**Tuning the Debye temperature of ZnS (zinc blende) by share of Zn replaced by Hg**

This section finds, by PBEsol calculations in VASP, the share of Zn replaced by Hg at which the Debye temperature of ZnS (zinc blende) comes within 10 K of 279 K. Calculations are available only at 0, 25, 50, 75 and 100 %.

Starting at 50 %, the value obtained is 231 K. The result lies below the target. To find out which way the value moves, a run at 100 % is made, giving 166 K. That step went the wrong way, so the setting is changed to the other side, 25 %. Result: 278 K. This is within the tolerance of the target, and the search ends.